At which biaxial strain in the (0001) plane does RbLaS2 (R-3m) have a volume per atom of 30.1 Å³? We accept a deviation of 0.1 Å³. The calculations use WC in GPAW. You can run the calculation at -2, -1, 0, +1 and +2 %, but at no other setting.

The first run is at 0 %. It gives 29.7 Å³.

So far the result is too low. We use a known fact here: stretching a crystal usually gives it more volume. This points to +1 %, which gives 30.1 Å³.

We are close enough to 30.1 Å³ now, so we stop. In total we made two runs.